**CoPtW2 (Pmm2): which pressure gave the lattice parameter a we were after**

We wanted to find the pressure at which CoPtW2 (Pmm2) had a lattice parameter a of 2.655 Å, give or take 0.001 Å. For that we ran LDA in SIESTA 5.4.2. Only the settings 0, 2, 4 and 8 GPa are admissible for the calculations.

Our first try was at 0 GPa, which came out at 2.676 Å. Since pressure usually shortens the lattice parameters, and our value was too high, we went to 4 GPa next. It came out at 2.666 Å. The linear estimate from the last two runs put the target at about 8.4 GPa, so we went to 8 GPa, the nearest available setting. That gave 2.655 Å. That was within the tolerance, so we stopped there.